The task is to find, among 9 crystals of space group Amm2, one with a net spin moment per atom of 1.06 μB ± 0.04 μB. The candidates are calculated one after another with LDA in GPAW 26.7.0. Before these calculations, the structures had been relaxed with a different method, PBEsol.

Earlier calculations give the following values of density of states near the Fermi level for the candidates.

```
candidate    DOS within 0.2 eV of the Fermi level (states/eV per atom)
Co3Pt2Re3                                                        1.016
GaFe4Os2Sn                                                       1.149
Ti3Mn3InBi                                                       0.934
Co3Pd2RuSi3                                                      0.997
Ti3Mn3InAs                                                       0.927
CrW2As2C                                                         0.555
VPb2SbO6                                                         0.309
FeNiB2                                                           0.518
Mn5FeGe2                                                         1.185
```

Among crystals of space group Amm2, earlier results show a common trend: the higher the density of states near the Fermi level, the larger the net spin moment per atom, in most cases. This trend directs the search.

The calculation for Co3Pd2RuSi3, the first candidate, gives a net spin moment per atom of 0.07 μB. The last value is too low. Choosing a higher density of states near the Fermi level leads to Mn5FeGe2, with a density of states near the Fermi level of 1.185 states/eV per atom, which gives 1.04 μB. Since this value is within the tolerance of the target, the crystal is the one sought, found after two runs.